# Finding a crystal with a chosen density among crystals that contain magnesium

Out of 15 crystals that contain magnesium, the goal is one with a density of 5.7 g/cm³, within 0.2 g/cm³. Candidates are calculated one after another with SevenNet-0 in SevenNet. The mean atomic mass of each candidate, known in advance, is listed here.

```
candidate    structure  mean atomic mass (u)
Li4Mg             C2/m                    10
MgCoTe4         P2_1/c                    99
Mg3ZnSi2O8        R-3m                    23
Mg3CuO4          Pm-3m                    25
Mg2Ti3O8          C2/m                    25
MgMn3Ni8Sn4      Pm-3m                    71
Ca3MgSe4         Pm-3m                    58
MgNiTe4         P2_1/c                    99
Ca2MgAsN        P4/mmm                    39
MgZn2Cd3O6        P3m1                    49
MgRuBiP            R3m                    91
MgZn2SnO4         C2/m                    42
MgPt4Sn          F-43m                   154
MgZnSe2         P4/mmm                    62
MgZn2O3             R3                    34
```

Looking at earlier results for crystals that contain magnesium, the ones with a higher mean atomic mass mostly show a higher density, so the mean atomic mass serves as a guide in the choice. The first candidate is Li4Mg, and its density comes out at 0.9 g/cm³. We are below the target, so I chose MgMn3Ni8Sn4, which has a higher mean atomic mass (71 u). The calculation gives 8.4 g/cm³. A linear estimate from the last two results suggests a mean atomic mass of about 49 u. Among those left, MgZn2Cd3O6 is closest with 49 u. Its result is 5.6 g/cm³. So this crystal is the one, found after three runs.